## Solution: a crystal among crystals of three elements with a set elastic constant C12

Problem: find a crystal among 13 crystals of three elements with an elastic constant C12 of 45 GPa, within 1 GPa. Method: calculate the elastic constant C12 with PBEsol+D3 in SIESTA, candidate by candidate.

For each candidate the mean nearest-neighbour distance is already known from earlier calculations:

| candidate | structure | mean nearest-neighbour distance (Å) |
|---|---|---|
| Mg3Te2S | I-4m2 | 2.62 |
| Ga2TeSe | P-6m2 | 2.50 |
| GaAlSb2 | P3m1 | 2.65 |
| MgCdSe2 | R3m | 2.58 |
| GaTlSe2 | I4/mcm | 2.64 |
| Mg3H4O5 | P-3m1 | 1.35 |
| ZnSiN2 | R3m | 1.78 |
| GaIn3Se4 | P3m1 | 2.61 |
| MgZnSe2 | R3m | 2.47 |
| Ga3BAs4 | P-43m | 2.26 |
| AlGa2Sb3 | P3m1 | 2.65 |
| As2Te2Se | R-3m | 2.82 |
| KPbF3 | cubic perovskite | 2.56 |

The choice is guided by earlier results for crystals of three elements, in which a larger mean nearest-neighbour distance mostly comes with a lower elastic constant C12.

First, Mg3H4O5 is calculated. The result is 58 GPa. The value exceeds the target, which points to a crystal with a larger mean nearest-neighbour distance. ZnSiN2 has 1.78 Å, and its calculation gives 135 GPa. The result for ZnSiN2 moved away from the target, against the rule of thumb, so the mean nearest-neighbour distance is not all that counts. The search continues. Since the value is too high, we choose As2Te2Se, whose mean nearest-neighbour distance is larger, at 2.82 Å. Its result is 26 GPa. From a straight line through the two latest results, we expect the target near a mean nearest-neighbour distance of 2.64 Å. The nearest remaining candidate is GaTlSe2, with 2.64 Å, which gives 24 GPa. With GaTlSe2, the value moved away from the target instead of towards it. This shows that the mean nearest-neighbour distance does not settle the matter alone, and the search continues. Since the value is too low, we choose Ga3BAs4, whose mean nearest-neighbour distance is smaller, at 2.26 Å. Its result is 57 GPa. A straight line through the last two results puts the target at a mean nearest-neighbour distance of about 2.40 Å. Among the remaining candidates, MgZnSe2 comes nearest, with 2.47 Å, and gives 45 GPa. This crystal meets the target of 45 GPa within the tolerance, so it is the one we wanted.